Which of 9 crystals of space group I4/mcm that contain silicon has a mean nearest-neighbour distance of 2.4672 Å, within 0.0200 Å? To answer this, we run r2SCAN calculations in VASP, one candidate at a time. Before the search, we collect the known mean atomic mass of every candidate in a table.

| candidate | mean atomic mass (u) |
|---|---|
| Cr5SiB2 | 38.7 |
| V5SiB2 | 38.1 |
| Ti5SiB2 | 36.1 |
| Ta5Si3 | 123.6 |
| Mo5SiB2 | 66.2 |
| TiV4Si3 | 42.0 |
| Mn5SiB2 | 40.5 |
| TaV4Si3 | 58.6 |
| Sr5Si3 | 65.3 |

Earlier results for crystals of space group I4/mcm that contain silicon show that those with a higher mean atomic mass mostly have a larger mean nearest-neighbour distance. I use this to guide the choice.

The search opens with Sr5Si3, which gives 3.0904 Å. To bring the result down, we look for a crystal with a lower mean atomic mass. Ti5SiB2, at 36.1 u, gives 2.2818 Å. Drawing a straight line through the last two points, we find the target at a mean atomic mass of roughly 42.8 u. We choose TiV4Si3, whose mean atomic mass of 42.0 u lies closest, and obtain 2.4560 Å. The result falls within the tolerance, so this is the crystal the search is after.